We wish to determine the pressure for which AlGa2N3 (P3m1) has a mean nearest-neighbour distance of 1.9363 Å, allowing a tolerance of 0.0020 Å. Each trial is a calculation with PBE, carried out in VASP. The search is restricted to the settings at which runs can be performed, namely 0, 3, 6 and 12 GPa.

A first calculation at 3 GPa gives a value of 1.9259 Å. We know from physics that pressure usually brings the atoms closer together. With the present value too low, the appropriate next setting is 0 GPa, and the calculation there gives 1.9360 Å. This lies within the tolerance of the target, and the search ends here after two runs.